Finding the shear strain between [0001] and [11-20] at which NaLiNb2O6 (R3) reaches a target effective hole mass

Goal: find the shear strain between [0001] and [11-20] that gives NaLiNb2O6 (R3) an effective hole mass of 2.70 mₑ, to within 0.01 mₑ. Method: PBE in GPAW. Geometry: relaxed with PBEsol before the calculations shown here. The setting is limited to a fixed set. It can take 0, +0.75, +1.5 and +2.25 %, and nothing in between.

First run: 0 %. Result: 2.68 mₑ. As the first run was made at an end of the range and fell short, there is just one direction left to explore. Trying +1.5 % gives 2.76 mₑ. So the answer lies between 0 % and +1.5 %. Next we try +0.75 %. Result: 2.70 mₑ. This is within the tolerance. The search ends after three runs.

For reference, the full list of runs follows. They are in the order they were done.

| strain (%) | hole mass (mₑ) |
|---|---|
| 0 | 2.68 |
| 1.5 | 2.76 |
| 0.75 | 2.70 |